The strain along [11-20] under uniaxial stress is sought at which the uniaxial stress of MgZnO2 (P3m1) reaches 1.46 GPa, within 0.40 GPa. This is answered by calculations with PET-OMAD-S in UPET. The runs are limited to -3, -1.5, +1.5 and +3 %.

The search is started at -3 %. The result is -3.79 GPa. +1.5 % is chosen next. The reason is that the current value is too low and more stretching needs more tensile stress. The run at +1.5 % gives 1.67 GPa.

The target of 1.46 GPa is therefore reached within the tolerance. The search stops here. Interpolated between runs, the exact value 1.46 GPa would lie at about +1.33 %.